This search covers 15 crystals of space group Fmmm. The aim is a formation energy of −0.96 eV/atom, within 0.09 eV/atom, calculated with SevenNet-l3i5 in SevenNet, one crystal after another. Earlier calculations supply the mean nearest-neighbour distance of the candidates. They appear in the following table.

```
candidate     mean nearest-neighbour distance (Å)
Si6GeSnO16                                 1.8037
Ti2VSi6                                    2.5700
WMo2                                       2.7403
Ta2VSi6                                    2.6263
Ta3Mo2                                     2.7519
Ca2CdGe                                    3.1416
NbReB                                      2.4011
TiMo6                                      2.7189
TaMo4                                      2.7090
Al2Cl3F3                                   2.0170
W4Mo                                       2.7491
HfTaSi                                     2.6663
In2TeS                                     2.8424
VMo2Si6                                    2.5903
Al6NiRh3IrRu                               2.5762
```

Earlier results for crystals of space group Fmmm show that those with a larger mean nearest-neighbour distance mostly have a higher formation energy. This guides the choice of candidates.

The calculation for Ca2CdGe, our first pick, gives −0.47 eV/atom. The result lies above the target. Next is In2TeS, whose mean nearest-neighbour distance is smaller (2.8424 Å), and it yields −0.36 eV/atom. The result for In2TeS moves away from the target, against the rule of thumb. So the mean nearest-neighbour distance is not all that counts, and we continue. Since the value is too high, we try Al6NiRh3IrRu, which has a smaller mean nearest-neighbour distance (2.5762 Å). Result: −0.97 eV/atom. That settles it. This crystal is the one sought, found after three runs.